Goal: an electron affinity of 3.84 eV, to within 0.09 eV. The candidates are 12 films with (11-20) faces that contain nitrogen. SCAN calculations in VASP 6.6.1 are run for one at a time. Structure relaxation was done separately, with PBE. The band gap of every candidate is known from earlier calculations. Here they are.

```
candidate	crystal structure	film	band gap (eV)
MgAl2N2(11-20)	R-3m	9.1 Å	0.99
Al2PN(11-20)	P3m1	8.7 Å	1.50
ZnCdBrN(11-20)	R3m	5.2 Å	0.86
GaInN2(11-20)	–	7 Å, Ga at the surface	1.02
CdSiN2(11-20)	R3m	9.5 Å	0.49
AlGaPN(11-20)	P3m1	7.0 Å	1.81
ScGaN2(11-20)	P3m1	10.2 Å	2.15
ScAlN2(11-20)	R-3m	9.2 Å	1.35
In2PN(11-20)	P3m1	9.7 Å	0.44
AlN(11-20)	wurtzite	4.7 Å	2.44
InN(11-20)	–	7 Å, In at the surface	0.67
Sc3AlN4(11-20)	R-3m	4.7 Å	0.26
```

We can use a trend here. Earlier results for films with (11-20) faces that contain nitrogen show that the electron affinity is mostly smaller where the band gap is larger. This points to the next candidate.

The first candidate is InN(11-20). Its electron affinity comes out at 4.90 eV.

That is too high. So a crystal with a larger band gap comes next: Al2PN(11-20), whose band gap is 1.50 eV. It gives 3.80 eV.

The result matches 3.84 eV within the tolerance. The search among the crystals stops here.